# Finding a target minimum direct gap among crystals that contain silicon

Among 11 crystals that contain silicon, which one has a minimum direct gap of 3.26 eV (within 0.20 eV)? We compute candidates singly with PBE in CP2K 2026.2. Earlier calculations supply the mean nearest-neighbour distance for all candidates. We list them in the table below.

| candidate | mean nearest-neighbour distance (Å) |
|---|---|
| Si4Sn (C2) | 2.4202 |
| TiSi5C6 (P31m) | 1.8991 |
| ZrHfSiGeO8 (I-4m2) | 1.7733 |
| SiGe3O8 (C2/m) | 1.8467 |
| SiGe (P-6m2) | 2.4008 |
| Si4GeSn (P3m1) | 2.4330 |
| SiSn3C4 (P-43m) | 2.0415 |
| SiPbB2O6 (R-3) | 1.5529 |
| SiGeSnO6 (P2) | 1.7058 |
| HfSiGeSe6 (P2) | 2.3653 |
| Si3GeSn2 (Imm2) | 2.5282 |

Earlier results on crystals that contain silicon guide the search. In that group, crystals whose mean nearest-neighbour distance is larger mostly have a smaller minimum direct gap.

The first candidate is Si3GeSn2, and its minimum direct gap comes out as 0.24 eV. The result falls short of the target. Next comes TiSi5C6, whose mean nearest-neighbour distance is smaller at 1.8991 Å, and it yields 1.94 eV. We need a smaller mean nearest-neighbour distance and take SiPbB2O6, with 1.5529 Å. It returns 4.63 eV. A straight line through the last two results places the target at a mean nearest-neighbour distance of about 1.7292 Å. Among the remaining candidates, SiGeSnO6 comes nearest, with 1.7058 Å, and gives 2.68 eV. The search uses four runs in total. Its results and its guiding rule narrow the mean nearest-neighbour distance down to the range between 1.5529 Å and 1.7058 Å. The list of untried candidates contains nothing in that range, so we end the search with SiGeSnO6 as the closest case, at 2.68 eV.